This section follows a search for the biaxial strain in the (001) plane at which the strain normal to the plane of ZrHfN2 (C2/m) equals -0.409 % within 0.080 %, using PBEsol in VASP 6.6.1. It is worth keeping in mind that the runs are limited to a fixed set of settings, namely -1, -0.5, +0.5 and +1 %.

Our first run is at -1 %. It gives 0.815 %. Our current result is too high. We know from physics that a crystal that is stretched in a plane usually gets thinner across it. This points to -0.5 % as the next setting, and the calculation gives 0.406 %. A linear estimate based on the last two runs places the target at roughly +0.50 %. At +0.5 %, the closest setting we can use, the result is -0.395 %. With this value inside the tolerance, the search is complete after three runs.